Using MACE-MPA-0 in MACE, we calculate the longitudinal speed of sound of 11 crystals that contain calcium one by one until one reaches 7.111 km/s within 0.100 km/s. Each candidate comes with a known mean atomic mass, listed below.

```
candidate     structure  mean atomic mass (u)
CaMgO4           P2_1/c                    21
Ca2Cr2O5         P4/mmm                    29
CaAl2       cubic Laves                    31
CaLiCu4            Cmmm                    50
Rb2Ca2SbAs         P4mm                    75
CaLi2Si           Pm-3m                    21
CaIn2C2            P2/m                    59
BaCaNb2O6         Fm-3m                    46
CaLaPO             R-3m                    56
Ca2HfGeO6         Fm-3m                    43
CaTi2PbO6          Pmm2                    44
```

Among crystals that contain calcium, a higher mean atomic mass mostly goes with a lower longitudinal speed of sound, according to earlier results. The search uses this to pick the next candidate.

For Ca2HfGeO6, the first candidate, we obtain a longitudinal speed of sound of 6.649 km/s.

The value falls short, so we move to Ca2Cr2O5, with a lower mean atomic mass of 29 u. It returns 7.043 km/s.

This crystal meets 7.111 km/s, and the search concludes.